## Selecting among crystals that contain phosphorus a crystal with a chosen minimum direct gap

In this example we ask which of 11 crystals that contain phosphorus has a minimum direct gap of 0.957 eV, within 0.100 eV. The minimum direct gap is calculated for one candidate at a time, using HSE06 in VASP. These calculations start from crystal structures that had been relaxed with PBE. The following table lists the known mean atomic mass of each crystal.

| candidate | mean atomic mass (u) |
|---|---|
| Li3LaSbP (P3m1) | 52.1 |
| K3PS4 (I-42m) | 34.6 |
| Al3InP4 (P-43m) | 40.0 |
| B2PN (P3m1) | 16.7 |
| SiGe5P8 (Pm) | 45.6 |
| AlIn2SbP2 (I-4m2) | 73.4 |
| B3SbP2 (P3m1) | 36.0 |
| Ga3AsP2 (P3m1) | 57.7 |
| B6P (R-3m) | 13.7 |
| Al5As2P3 (I-4m2) | 37.8 |
| Al2GaAs2P (Imm2) | 50.8 |

For crystals that contain phosphorus, earlier results suggest a simple rule: where the mean atomic mass is higher, the minimum direct gap is mostly smaller. We let this rule guide the search.

For the first run we choose B6P, and obtain 3.484 eV.

The result lies above the target. We therefore turn to Ga3AsP2, which has a higher mean atomic mass of 57.7 u, and obtain 1.880 eV.

We are above the target, so we look for a higher mean atomic mass. The choice falls on AlIn2SbP2, with 73.4 u, which gives 1.012 eV.

This crystal meets the target within the tolerance, which concludes the search.